## Biaxial strain in the (001) plane as a control on the band gap of SiO2 (P4_12_12)

The task is to find the biaxial strain in the (001) plane at which the band gap of SiO2 (P4_12_12) reaches 7.02 eV, within 0.01 eV, using HSE03 calculations in the unnamed plane-wave code. Structures used here come from an earlier relaxation with PBEsol. Only the settings -1.5, -0.75, 0, +0.75 and +1.5 % were available for the runs.

With the setting at 0 %, the first result is 7.10 eV. This is too high, and one run does not show which way to go, so a second run is made at -1.5 %. It gives 7.18 eV.

Drawing a straight line through the last two results puts the target at about +1.50 %. Of the available settings, +1.5 % is nearest, and it gives 7.02 eV. Here the target of 7.02 eV is met within the tolerance, after three runs in total.